We want to find the biaxial strain in the (0001) plane at which WMoSe4 (P-6m2) has a mean nearest-neighbour distance of 2.5406 Å, give or take 0.0020 Å. To find it, we run PET-OMat-S+D3(BJ) in UPET. The set of possible runs is limited to 0, +1.5, +3 and +4.5 %.

The first run, at 0 %, gives 2.5305 Å. The value so far is too low. We know that stretching a crystal usually moves its atoms apart, so the next setting should lie on the side that corrects this. That points to +3 %, which gives 2.5509 Å.

A straight line through the last two results hits the target at roughly +1.5 %. The nearest setting to that is +1.5 %, which gives 2.5402 Å. That meets the target of 2.5406 Å within the tolerance. The search took three runs in total.